Looking for a band gap of 4.46 eV within 0.20 eV among 11 crystals of two elements, calculating one candidate at a time with G0W0@r2SCAN in VASP. The structures used here were relaxed with r2SCAN first.

The mean atomic mass of each candidate is already known:

```json
[
  {"candidate": "MgO", "structure": "P4_2/mnm", "mean atomic mass (u)": 20},
  {"candidate": "MgTe", "structure": "P4_2/mnm", "mean atomic mass (u)": 76},
  {"candidate": "MgO", "structure": "rock salt", "mean atomic mass (u)": 20},
  {"candidate": "AlSe", "structure": "Pnnm", "mean atomic mass (u)": 53},
  {"candidate": "Al2O3", "structure": "C2/m", "mean atomic mass (u)": 20},
  {"candidate": "BiO2", "structure": "C2/c", "mean atomic mass (u)": 80},
  {"candidate": "LiN3", "structure": "C2/m", "mean atomic mass (u)": 12},
  {"candidate": "NaN3", "structure": "C2/m", "mean atomic mass (u)": 16},
  {"candidate": "SrO", "structure": "NiAs type", "mean atomic mass (u)": 52},
  {"candidate": "MgTe", "structure": "zinc blende", "mean atomic mass (u)": 76},
  {"candidate": "Ga2O3", "structure": "C2/m", "mean atomic mass (u)": 37}
]
```

Among crystals of two elements, a higher mean atomic mass mostly goes with a smaller band gap in earlier results. We use that to guide the choice. Run 1 is MgTe (zinc blende), and the band gap comes out as 4.02 eV. Below target. Next is AlSe, with a lower mean atomic mass (53 u). Result: 2.63 eV. The result for AlSe goes against the guide, so there is more at play than mean atomic mass. We keep going. To bring the value up toward the target, we take Ga2O3, with a lower mean atomic mass of 37 u. Its result is 4.55 eV. That settles it: this is the crystal we were looking for.